To find the biaxial strain in the (111) plane for which the Fermi velocity of Ni (fcc) equals 2.69 ×10⁵ m/s within 0.01 ×10⁵ m/s, we run a series of PBEsol calculations in SIESTA. All calculations start from structures that had already been relaxed with PBE. Runs are only possible at the following settings: 0, +0.8, +1.6 and +2.4 %.

We start at 0 %, which gives 2.78 ×10⁵ m/s. Next came +0.8 %, which gave 2.75 ×10⁵ m/s. It was chosen because the first run, made at the outermost setting, had produced a value that was too high, leaving only the settings on one side. A straight line through the last two runs reaches the target at about +2.40 %. The nearest available setting is +2.4 %, which gives 2.69 ×10⁵ m/s. This is close enough to the target of 2.69 ×10⁵ m/s, within the tolerance, and the search ends after three runs.

For reference, every run described above is collected in the following table, in the order it was carried out.

```
strain (%)	mean Fermi velocity (×10⁵ m/s)
0	2.78
0.8	2.75
2.4	2.69
```